Finding the strain along [100] under uniaxial stress that gives In5P3N2 (Imm2) a chosen volume per atom

The question here is at which strain along [100] under uniaxial stress the volume per atom of In5P3N2 (Imm2) reaches 21.61 Å³, within 0.01 Å³. I answered it with MACE-MPA-0 calculations in MACE 0.3.16. Results can be computed for -2.25, -1.5, -0.75 and 0 %, but not for any other setting.

I started at -2.25 %. This gives 21.53 Å³. So far the result is too low. Since stretching a crystal usually gives it more volume, the next setting should be -0.75 %. The run with -0.75 % gives 21.68 Å³. Following a straight line through the last two points, the target lies near -1.45 %. The next run is therefore at -1.5 %. It gives 21.61 Å³. The target of 21.61 Å³ is met within the tolerance. The search took three runs.